Using MACE-MPA-0 in MACE 0.3.16, the formation energy is calculated for candidates from a set of 10 crystals that contain bismuth, one after another, until one reaches -2.981 eV/atom within 0.100 eV/atom. The following table gives the known mean atomic mass of every candidate.

| candidate | structure | mean atomic mass (u) |
|---|---|---|
| AlNi3Bi | P-6m2 | 82.41 |
| CsRbTl2Bi4O8 | C2 | 99.44 |
| La2Al3BiO9 | P-3m1 | 47.45 |
| Ba2ScBiO6 | R-3 | 62.46 |
| BaNaZrBiO6 | F-43m | 55.65 |
| BiSbTe2S | Cm | 123.60 |
| LaBiTe2O | P4/nmm | 123.82 |
| Y2NbBiO7 | Imma | 53.79 |
| BaNi2BiAs | I4mm | 107.72 |
| BaFe2BiP | I4mm | 97.79 |

For crystals that contain bismuth, earlier results show a general trend: where the mean atomic mass is higher, the formation energy is mostly higher. This trend guides the choice.

For the first candidate, CsRbTl2Bi4O8, the calculated formation energy is -1.286 eV/atom.

The result lies above the target, so the search turns to BaNaZrBiO6, whose mean atomic mass of 55.65 u is lower. Its calculated value is -2.297 eV/atom.

Since the result is above the target, a crystal with a lower mean atomic mass is chosen next. This is La2Al3BiO9, whose mean atomic mass is 47.45 u, and its result is -3.020 eV/atom.

Since this result is within the tolerance of the target value, the search among the candidates is complete.